At what biaxial strain in the (0001) plane does the maximum atomic spin moment of LuFeNiO4 (R3m) reach 2.61 μB, within 0.01 μB? Calculations with PBE in VASP 6.6.1 are used to answer this. The available settings are limited to -3, -2, -1 and 0 %.

The search begins at 0 %, with a result of 2.77 μB.

The value from the first run, at the end of the range, is too high. The search therefore continues on the one remaining side with -2 %, which yields 2.61 μB.

This run is within the tolerance, and the search concludes after two runs.